**Finding the biaxial strain in the (010) plane that gives GaFe4Os2Sn (Amm2) a desired volume per atom**

This section seeks the biaxial strain in the (010) plane at which GaFe4Os2Sn (Amm2) attains a volume per atom of 13.582 Å³, to within 0.040 Å³, using MACE-MPA-0 as implemented in MACE 0.3.16. Calculations are available only at -2.4, -1.2, 0, +1.2 and +2.4 %, so the answer can be given only in terms of these settings.

The search begins at +2.4 %, where the calculation yields 14.203 Å³. The present value is too high. Given that stretching a crystal usually gives it more volume, the appropriate step is towards +1.2 %, and the run at that setting returned 13.976 Å³. From a straight line through the last two results, the target should be reached at about -0.9 %, and the run at the nearest available setting, -1.2 %, yields 13.562 Å³. The result is thus within the tolerance, which concludes the search after three runs.